# Searching crystals of space group Cm for a crystal with a chosen band gap

Among 13 crystals of space group Cm, the search looks for one whose band gap comes to 1.4 eV, give or take 0.1 eV, calculating candidates one by one with WC in GPAW 26.7.0. These calculations started from structures already relaxed with r2SCAN. The table below lists the mean atomic mass of each candidate, which is already known.

| candidate | mean atomic mass (u) |
|---|---|
| AlGaInAs3 | 72.7 |
| Co2NiRhRu | 76.1 |
| K2TaNbO6 | 44.8 |
| Y3ScZrHfO10 | 46.3 |
| Si4SnC5 | 29.1 |
| V4GeSn3 | 79.1 |
| Mg3Zn3Cd2O8 | 38.9 |
| Si4PbC5 | 38.0 |
| Al3SbAs2 | 58.8 |
| Ge2Bi2S5 | 80.4 |
| YScC3N6 | 23.1 |
| Al3InN4 | 31.5 |
| ZrSnPb2Se6 | 109.8 |

For crystals of space group Cm, previous calculations show that those with a higher mean atomic mass usually have a smaller band gap, and the search makes use of this trend.

The search starts with V4GeSn3, which gives 0.0 eV. The result falls short, which calls for a crystal with a lower mean atomic mass. The choice falls on Y3ScZrHfO10, at 46.3 u, and the calculation gives 4.3 eV. On a linear estimate from the last two results, the target lies at a mean atomic mass near 68.4 u. AlGaInAs3, with 72.7 u, is the closest of the remaining crystals and gives 0.5 eV. A linear estimate places the target at a mean atomic mass of around 66.4 u, so the next candidate is Al3SbAs2, whose mean atomic mass is 58.8 u. It gives 1.0 eV. The search closes here with nothing found. The results so far, read together with the rule that guided each choice, place the wanted mean atomic mass between 46.3 u and 58.8 u. No candidate left to try lies in that range, and the closest any result came was Al3SbAs2's 1.0 eV.